We search 14 crystals that contain zinc for one with a mean nearest-neighbour distance of 2.35 Å within 0.01 Å, calculating mean nearest-neighbour distance with Stillinger-Weber in LAMMPS 22 Jul 2025 for one candidate at a time.

Known values of mean atomic mass for all candidates are as follows.

| candidate | mean atomic mass (u) |
|---|---|
| Zn4SeS3 (P3m1) | 55 |
| Zn4Te2SeS (Pm) | 78 |
| Zn4Hg4SeS7 (P3m1) | 85 |
| Zn2HgS3 (Imm2) | 71 |
| Zn7HgSe2S6 (Cm) | 63 |
| Zn5Se4S (R3m) | 67 |
| Zn3Cd3Te4Se2 (Pm) | 100 |
| ZnCd3SeS3 (P1) | 72 |
| ZnCdTe2 (P6_3mc) | 108 |
| Zn3Cd3Te4Se2 (P3m1) | 100 |
| ZnCd2HgS4 (P-4m2) | 77 |
| ZnCd2SeS2 (Cm) | 72 |
| Zn7Se3S4 (R3m) | 59 |
| Zn3CdSe2S2 (Pm) | 66 |

The selection is guided by earlier results for crystals that contain zinc: in these, mean atomic mass and mean nearest-neighbour distance mostly increase together.

The first calculation, for Zn5Se4S, yields 2.42 Å.

Since the result is too high, the next candidate has a lower mean atomic mass. Zn4SeS3, with 55 u, gives 2.36 Å.

This is the crystal that was sought, and the search ends.